Which biaxial strain in the (001) plane puts the in-plane stress of ScAlN2 (P4/mmm) at 9.8 GPa, within 1.0 GPa? Calculations with SCAN in VASP 6.6.1 settle it. Runs are only available at -2.4, -1.2, +1.2 and +2.4 %.

A first run at +1.2 % gives 5.2 GPa. So far the result is too low. Because more stretching needs more tensile stress, the setting moves to +2.4 %, which gives 9.8 GPa. Close enough to 9.8 GPa, so that ends the search after two runs.